We want the biaxial strain in the (0001) plane at which Al6GaN7 (R3m) has a band gap of 3.47 eV, give or take 0.01 eV. To find it we run r2SCAN calculations with VASP. The crystal structures were relaxed beforehand with PBEsol, and these calculations start from those structures. We're limited here, because the only settings available for a run are -1, -0.5, 0, +0.5 and +1 %.

First we try 0 %. That gives 3.42 eV. Too low, but one run alone doesn't show the direction, so we try +0.5 % next and get 3.45 eV. A straight line through the last two runs reaches the target at about +0.83 %. The nearest setting we can use is +1 %, and it gives 3.47 eV. So we have hit the target of 3.47 eV within the tolerance, and it took three runs in total.